This search seeks the pressure for which Rb2CuSbCl6 (P-3m1) has a lattice parameter c of 5.81 Å, with a tolerance of 0.02 Å. Each run is a PBEsol calculation performed in VASP. Within this study, a crystal can be evaluated at 0, 1.5, 3, 4.5 and 6 GPa only.

The search begins at 0 GPa, where the result is 6.07 Å. So far the value is too high. It is known that pressure usually shortens the lattice parameters. The search therefore moves to 3 GPa, and the result is 5.82 Å. This value satisfies the tolerance, and the search therefore ends.